### Identifying a crystal with a given band gap among crystals of space group Pnma

Objective: one of 13 crystals of space group Pnma with a band gap of 2.847 eV, to within 0.200 eV. Method: PBE in Quantum ESPRESSO, one candidate per run.

Earlier calculations give the formation energy of each candidate:

| candidate | formation energy (eV/atom) |
|---|---|
| In2SiO5 | -1.99 |
| LaInO3 | -2.47 |
| Al3Ni | -0.41 |
| ZrPtSi | -1.17 |
| WPb2O5 | -1.66 |
| MgCO3 | -2.02 |
| Bi2Se3 | -0.36 |
| CaSeO3 | -1.88 |
| ZrGe | -0.82 |
| CaH2 | -0.56 |
| GaAu | -0.24 |
| NiGe | -0.31 |
| CuSbS2 | -0.25 |

For crystals of space group Pnma, a smaller band gap is mostly found together with a higher formation energy, according to earlier results. Candidates are chosen accordingly.

1. The first calculation, for CuSbS2, yields 0.772 eV.
2. The last value lies below the target. Moving to a lower formation energy, ZrPtSi (-1.17 eV/atom) is calculated, and 0.000 eV is obtained.
3. ZrPtSi departs from the assumed trend, so factors other than formation energy also contribute. The search continues. Since the result lies below the target, we turn to a crystal with a lower formation energy. This is LaInO3, at -2.47 eV/atom, and it gives 2.731 eV.

This crystal is therefore identified as the one sought, and no further candidates are examined.